The task is to identify, from 11 crystals of space group F-43m that contain oxygen, a crystal whose electronic permittivity equals 2.64 within 0.20. I proceed candidate by candidate, calculating the electronic permittivity with PBE in VASP 6.6.1. The table below gives the band gap for each candidate, as obtained in earlier calculations.

```
candidate   band gap (eV)
MgIn4CdO8           1.319
SrMgTaAlO6          1.887
BaHfMoO6            1.370
CaHfMoO6            1.373
BaSrHfTiO6          2.405
SrHfTiPbO6          2.526
HfSiO4              4.780
GeCO4               3.150
ZnAl4CdO8           3.109
SnSiO4              2.768
SrLaTlWO6           2.272
```

In earlier results for crystals of space group F-43m that contain oxygen, the band gap and the electronic permittivity have mostly moved in opposite directions, a larger band gap going with a lower electronic permittivity. I follow this trend in picking the next candidate.

I began with ZnAl4CdO8, for which the electronic permittivity comes out as 3.60. As the value is too high, I went on to GeCO4, whose band gap of 3.150 eV is larger. The calculation gives 2.63. The search is over: this is the crystal that meets the target of 2.64.